Screening crystals of two elements to match a target transverse speed of sound

In this example we had 11 crystals of two elements and wanted to find one with a transverse speed of sound of 2.4 km/s, within 0.1 km/s. We calculated the transverse speed of sound with optPBE-vdW in VASP, one candidate at a time.

The following table shows the volume per atom for each candidate, taken from earlier calculations.

```
candidate        volume per atom (Å³)
MnGa2 (P4/mmm)                  16.22
PbO (rock salt)                 18.38
TiN (rock salt)                  9.67
Mn2Al (I4/mmm)                  11.62
CaO (rock salt)                 14.15
CO (rock salt)                   8.07
MnAl2 (P4/mmm)                  16.12
Ge3C (P-4m2)                    17.73
SrO (rock salt)                 17.64
BaO (rock salt)                 21.66
CdO (rock salt)                 13.74
```

Our choice was guided by earlier results for crystals of two elements. In those, a larger volume per atom had mostly come with a lower transverse speed of sound.

The search started with CO. The calculation gave 6.3 km/s.

Since the value was too high, the next candidate needed a larger volume per atom. We took Ge3C (17.73 Å³), which gave 3.4 km/s.

A straight line through the last two results gave about 21.06 Å³ for the volume per atom we needed. The closest candidate still available was BaO, at 21.66 Å³, and it gave 2.5 km/s.

Its result fell within the tolerance of the target, and we ended the search after three runs.